Using VASP 6.6.1 at the AM05 level, we search for the strain along [001] under uniaxial stress that brings the mean nearest-neighbour distance of CdTe (zinc blende) to 2.8264 Å within 0.0004 Å. Runs are available at 0, +1.2, +2.4 and +3.6 % and at no intermediate values.

A first calculation at 0 % returns 2.8239 Å. Because stretching a crystal usually moves its atoms apart, a result that is too low points to +2.4 % as the next setting. This run gives 2.8294 Å.

From a straight line through the two latest results, the target lies near +1.1 %. We use +1.2 %, the closest setting, and obtain 2.8265 Å. This lies within the tolerance of the target, so the search ends after three runs.